The lattice parameter a of MgSe (rock salt) as a function of pressure: locating the target

This part of the work searches over pressure for MgSe (rock salt) until its lattice parameter a matches 5.395 Å to within 0.007 Å, using PBEsol calculations in ABINIT. Only 0, 1.5, 3, 4.5 and 6 GPa are open to us as settings for the runs.

At 1.5 GPa, the starting point, the result is 5.411 Å. So far the result is too high. Since pressure usually shortens the lattice parameters, we moved to 3 GPa next, and that gave 5.374 Å. We have run out of settings to try. 1.5 GPa and 3 GPa sit next to each other and their results straddle 5.395 Å, but neither is close enough. The better of the two is 1.5 GPa, giving 5.411 Å. A linear estimate places the target near 2.1 GPa.